The aim was a mean nearest-neighbour distance of 1.990 Å for NbVO4 (Cmmm), with a tolerance of 0.001 Å, reached by varying the biaxial strain in the (010) plane. All runs were done in Quantum ESPRESSO 7.5 at the PBEsol level. Runs were available for 0, +1, +2 and +3 %, and only for these.

At 0 %, the starting point, the result was 1.970 Å. It is known that stretching a crystal usually moves its atoms apart. With the value too low, +1 % was chosen next and gave 1.982 Å.

A straight line through the last two runs reached the target at about +1.7 %. The nearest available setting was +2 %, which gave 1.990 Å. With this the target of 1.990 Å was met within the tolerance, and the search stopped.